# Selection from crystals of space group Fm-3m on the basis of shortest interatomic distance

This memo sets out a search among 13 crystals of space group Fm-3m for a shortest interatomic distance of 2.855 Å within 0.020 Å, calculating one candidate at a time with PBEsol in the unnamed plane-wave code.

Known values of mean atomic mass for the candidates are as follows.

<table>
<tr><th>candidate</th><th>mean atomic mass (u)</th></tr>
<tr><td>Rb2SnBr6</td><td>85</td></tr>
<tr><td>Rb2LiSbCl6</td><td>51</td></tr>
<tr><td>Al2Pt</td><td>83</td></tr>
<tr><td>Rb3P</td><td>72</td></tr>
<tr><td>Rb2InAgCl6</td><td>61</td></tr>
<tr><td>Mg2Sn</td><td>56</td></tr>
<tr><td>In2Pt</td><td>142</td></tr>
<tr><td>CrSe2</td><td>70</td></tr>
<tr><td>Al2Cu</td><td>39</td></tr>
<tr><td>Mg2FeH6</td><td>12</td></tr>
<tr><td>BeBr2</td><td>56</td></tr>
<tr><td>Cs2YAgCl6</td><td>68</td></tr>
<tr><td>MoTe2</td><td>117</td></tr>
</table>

The selection draws on earlier results for crystals of space group Fm-3m, in which a higher mean atomic mass has mostly been accompanied by a larger shortest interatomic distance.

Starting with BeBr2, the shortest interatomic distance comes out at 2.768 Å. This is below the target, so a crystal with a higher mean atomic mass was chosen next: Cs2YAgCl6, whose mean atomic mass is 68 u. It gives 2.606 Å. The result for Cs2YAgCl6 moved away from the target, contrary to the rule of thumb, so the mean atomic mass is not the only factor at work. Next comes Rb2SnBr6, chosen for its higher mean atomic mass of 85 u because the last result was too low, and it yields 2.616 Å. Next comes MoTe2, chosen for its higher mean atomic mass of 117 u because the last result was too low, and it yields 2.841 Å. This crystal meets the requirement, and no further candidates need checking.